For Fe3PdN (Pm-3m), the biaxial strain in the (001) plane giving a strain normal to the plane of 1.1 % within 0.2 % is sought by calculation (MACE-MPA-0, MACE 0.3.16). Settings that can be run are limited to -2.4, -1.2, +1.2 and +2.4 %.

Run 1, at −2.4 %, gives 2.0 %.

The value is too high. A crystal that is stretched in a plane usually gets thinner across it, so the search moves to −1.2 %, which gives 1.0 %.

That meets the target 1.1 % within tolerance. Search stopped after two runs.